# Finding the biaxial strain in the (001) plane that gives BaS (rock salt) a chosen volume per atom

At which biaxial strain in the (001) plane does the volume per atom of BaS (rock salt) reach 32.46 Å³? We allow a tolerance of 0.04 Å³ and find the answer with PBEsol calculations in VASP. Before we look for an answer, keep in mind that calculations can only be run at a fixed set of settings, namely 0, +0.5, +1 and +1.5 %.

Our first calculation is at 0 %, and the result is 32.19 Å³. The value so far is too low. We know that stretching a crystal usually gives it more volume, so the next setting should lie on the side this points to. We try +1 %, which gives 32.73 Å³. A straight line through the last two runs reaches the target at about +0.50 %. The nearest setting available is +0.5 %, and it gives 32.46 Å³. This is close enough to the target of 32.46 Å³, so the search ends after three runs.